Finding the share of Tc replaced by Ni that gives Tc (fcc) the wanted volume per atom

Here the target is a volume per atom of 10.8 Å³ for Tc (fcc), within 0.2 Å³, and the quantity we vary is the share of Tc replaced by Ni. Calculations are done with MACE-MPA-0 in MACE. Keep in mind that calculations are available only at 0, 25, 50, 75 and 100 %, so the answer has to be one of these settings.

The calculation at 0 % comes out at 14.7 Å³. Result of the first run, at an extreme setting: too high. Settings on one side are therefore excluded, and 25 % is run next. It gives 13.5 Å³.

From the last two runs, a linear estimate gives roughly 81 %. The closest available choice is 75 %, where we find 12.0 Å³. We moved in the right direction but fell short, so the next run is at 100 %, further on. It gives 10.9 Å³. The result lies within the tolerance, and we are done.